### Energy above the bulk among sheets that contain phosphorus

The task is to find, among 10 sheets that contain phosphorus, one with an energy above the bulk of 0.838 J/m², within 0.010 J/m². Candidates are calculated one by one with MACE-MPA-0+D3(BJ) in MACE 0.3.16.

Below are the candidates with their layer spacing, taken from earlier calculations.

```
candidate      form  layer spacing (Å)
SiGeP2     3 layers              6.431
SiGe5P6    2 layers              6.358
SiP        2 layers              6.754
Cd2AsPSe6  2 layers              6.710
GeP        2 layers              6.299
SbPO4      2 layers              5.186
AsPO4      2 layers              4.289
MnZnPCl    3 layers              6.507
Ge3As2P    2 layers              6.520
Ge2AsP     2 layers              6.452
```

Among sheets that contain phosphorus, those with a larger layer spacing mostly have a lower energy above the bulk. We use this trend to choose the next candidate.

The first candidate is SiGe5P6. Its energy above the bulk comes out at 0.575 J/m². Too low. Next comes SbPO4, whose layer spacing is smaller at 5.186 Å. Its result is 0.588 J/m². The value falls short. A smaller layer spacing should help, so AsPO4 (4.289 Å) is next. It gives 0.832 J/m². This crystal is the one we were looking for. The search ends after three runs.